Calculations with r2SCAN in VASP 6.6.1 determine the share of Sc replaced by Al at which the lattice parameter a of Sc5InN6 (C2/m) comes to 9.8122 Å, within 0.0400 Å. Settings other than 0, 40, 60, 80 and 100 % are not available.

First run: 0 %, with 10.1537 Å. Since the first run, at an extreme setting, came out too high, only the settings on one side remain. Setting 60 % follows and gives 9.7084 Å. The last two runs, joined by a straight line, reach the target at about 46 %. The run at 40 %, the nearest setting, yields 9.7990 Å. The target 9.8122 Å is met within the tolerance, which ends the search after three runs.